### Locating the biaxial strain in the (100) plane at which NbW2MoSi8 (Cmmm) reaches the wanted strain normal to the plane

We look for the biaxial strain in the (100) plane that gives NbW2MoSi8 (Cmmm) a strain normal to the plane of 0.5 %, to within 0.1 %, using r2SCAN in VASP 6.6.1. The only settings we can calculate are -3, -1.5, +1.5 and +3 %.

Starting point -3 %. Result: 1.0 %. We know that a crystal that is stretched in a plane usually gets thinner across it. With the value too high, the next setting is +1.5 %, and it returns -0.5 %. The linear estimate from the last two runs points to -1.5 %. We run at -1.5 %, the closest setting we have, and get 0.5 %. That is within the tolerance. The search takes three runs in total.